Searching crystals that contain sulfur for a wanted minimum direct gap

Here we have 12 crystals that contain sulfur, and we want the one whose minimum direct gap is 1.6 eV, give or take 0.1 eV. The minimum direct gap of each candidate gets calculated with LAK in VASP 6.6.1, one after the other. For the structures, we used ones already relaxed with PBEsol, a separate method from the one used here. Here is the mean atomic mass of each candidate, which is already known:

| candidate | structure | mean atomic mass (u) |
|---|---|---|
| NaBiS2 | R-3m | 74.0 |
| Hf2Se3S | C2 | 104.3 |
| In2S3 | P6_1 | 65.2 |
| Sn2SeS3 | Imm2 | 68.8 |
| Zn7Se2S5 | I-4m2 | 55.4 |
| ReTeS | F-43m | 115.3 |
| Cd5HgS6 | P3m1 | 79.6 |
| PtS | P4_2/mmc | 113.6 |
| MgHg5Se3S3 | Pm | 113.4 |
| MgPb2S3 | Pmn2_1 | 89.1 |
| ZnS | zinc blende | 48.7 |
| Zn2GaCuS4 | I-42m | 49.0 |

Because earlier results for crystals that contain sulfur show a higher mean atomic mass mostly paired with a smaller minimum direct gap, the mean atomic mass guides which candidate to try. We start with Zn7Se2S5, whose minimum direct gap comes out as 2.9 eV. The value is too high. A crystal with a higher mean atomic mass is taken next, MgPb2S3 (89.1 u), and gives 1.6 eV. So this is the crystal we were looking for.